We want the volume per atom of CaF2 (fluorite) at 13.40 Å³, within 0.20 Å³, and need the share of Ca replaced by Mg that gets us there. Method: PW91, program: VASP 6.6.1. The available settings are limited to 0, 25, 50, 75 and 100 %, and the answer must be sought among these.

First run at 75 %: 11.17 Å³. That is too low, and one run doesn't show which way to go, so we tried 100 % next. It gives 10.27 Å³.

The last step went the wrong way, so next is 25 %, on the other side. It gives 12.91 Å³. A straight line through the last two runs hits the target at about 11 %. The nearest available setting is 0 %, which gives 13.79 Å³. No setting hits the target. 0 % and 25 % are neighbours and their results bracket 13.40 Å³, yet both miss the tolerance. Best of the two is 0 % with 13.79 Å³. Interpolating linearly, the target would be reached at about 11 %.